The aim is to find the pressure at which the band gap of Cs2PbSe3 (C2/m) reaches 0.432 eV, within 0.080 eV. This is determined by calculations with GLLB-SC in GPAW. The crystal structures were relaxed beforehand with PBEsol, a different method from the one used for these values. No settings other than 0, 1.5, 3 and 6 GPa are accessible to calculation.

The search begins at 0 GPa, where the result is 1.965 eV. At the limit of the range the value obtained was higher than required. The search therefore moves inward to 1.5 GPa, for which the calculation gives 0.985 eV. Drawing a straight line through the two latest results gives about 2.3 GPa for the target. The run is made at 3 GPa, the nearest available setting, and yields 0.759 eV. A linear estimate from the last two runs places the target near 5.2 GPa. The closest available setting is 6 GPa, which gives 0.456 eV. This result lies within the tolerance, and the search ended.